The aim is to find the strain along [11-20] under uniaxial stress at which SnS2 (P6_3mc) has a reflectance at 589 nm of 25.79 %, within 0.04 %. Each run is an r2SCAN+D3(BJ) calculation in VASP. Calculations are limited to -2, -1, 0, +1 and +2 %.

At 0 %, the result is 25.53 %. Since one run cannot show the direction, and the value is below the target, the next run is at −2 %. It yields 25.26 %. A linear estimate from the last two runs puts the target near +1.9 %. The next run is at +2 %, the closest setting available, and gives 26.08 %. The last two results, joined by a straight line, reach the target at about +0.6 %. At +1 %, the nearest available setting, the result is 25.77 %. This matches the target within tolerance. Four runs in total.